Searching crystals with the cubic perovskite structure for a chosen elastic constant C44

Which of 10 crystals with the cubic perovskite structure has an elastic constant C44 of 91.37 GPa, within 3.00 GPa? To answer this, we calculate the elastic constant C44 with PET-OMAD-S in UPET, one candidate at a time.

Earlier calculations already give the volume per atom of each candidate, as listed in the table below.

```
candidate  volume per atom (Å³)
HfPbO3                     13.9
KZnF3                      13.3
CsGeI3                     39.7
NbPbO3                     13.2
CaTiO3                     11.3
KHgBr3                     33.2
MgTlH3                     12.6
PbTiO3                     12.0
CsPbBr3                    40.5
ZrSnO3                     14.0
```

The choice is guided by earlier results for crystals with the cubic perovskite structure. In these, a larger volume per atom mostly comes with a lower elastic constant C44.

The first candidate is CsGeI3, with an elastic constant C44 of 8.36 GPa.

That is too low, so the next candidate should have a smaller volume per atom: CaTiO3, at 11.3 Å³. It gives 94.37 GPa.

That is close enough to 91.37 GPa, and the search ends with this crystal.